The task is to find which of 12 crystals that contain bromine has a longitudinal speed of sound of 3.9 km/s, within 0.1 km/s. The longitudinal speed of sound is calculated with PBEsol in VASP, one candidate at a time. The table below gives the mean atomic mass of each candidate, which is known beforehand.

| candidate | mean atomic mass (u) |
|---|---|
| Na2BrCl (P4/mmm) | 40.33 |
| Rb2PdBr6 (Fm-3m) | 84.09 |
| Cu4I3Br (P-43m) | 89.35 |
| Li4BrCl3 (Pm-3m) | 26.75 |
| Cs2InAgBr2Cl4 (I4/mmm) | 79.01 |
| NaLi3Br4 (Pm-3m) | 45.43 |
| Ga4As2BrCl (Pm) | 68.01 |
| KLi3Br4 (Pm-3m) | 47.44 |
| LiBr (rock salt) | 43.42 |
| Rb2TeBr6 (Fm-3m) | 86.44 |
| LiCuBrCl (Pm) | 46.46 |
| K2PtI2Br2 (Cmmm) | 98.13 |

Among crystals that contain bromine, a higher mean atomic mass has mostly gone together with a lower longitudinal speed of sound in earlier results, and the search makes use of this.

The first candidate is NaLi3Br4, whose longitudinal speed of sound comes out as 3.7 km/s.

Since the value is too low, the next candidate is Na2BrCl, with a lower mean atomic mass of 40.33 u. Its result is 3.9 km/s.

The result meets the target of 3.9 km/s within the tolerance, and this crystal is the one sought.